**Crystals of two elements with a prescribed shear modulus**

Among 9 crystals of two elements, we look for one with a shear modulus of 36 GPa, to within 6 GPa. Candidates are calculated one after another with PBEsol+D3(BJ) in SIESTA 5.4.2.

For each candidate, the formation energy is already available from previous calculations:

| candidate | structure | formation energy (eV/atom) |
|---|---|---|
| SiO2 | rutile | −2.882 |
| AlSb | zinc blende | −0.044 |
| MgO | rock salt | −2.953 |
| SiC | wurtzite | −0.291 |
| InSb | zinc blende | −0.003 |
| GaSb | zinc blende | −0.075 |
| SrF2 | fluorite | −4.220 |
| SiC | zinc blende | −0.294 |
| SiC | P6_3mc | −0.295 |

For crystals of two elements, earlier results indicate that the shear modulus is mostly lower where the formation energy is higher. The choice of candidates follows this trend.

1. For SiC (wurtzite), the first candidate, the calculated shear modulus is 185 GPa.
2. The last result is too high, so the next candidate has a higher formation energy: InSb, with −0.003 eV/atom. It gives 21 GPa.
3. A straight line through the last two results puts the target at a formation energy of about −0.029 eV/atom. Of the remaining candidates, AlSb comes nearest (−0.044 eV/atom). It gives 29 GPa.
4. Too low, so a lower formation energy is chosen: GaSb, at −0.075 eV/atom. Result: 32 GPa.

The result is within the tolerance, so this is the crystal that was looked for.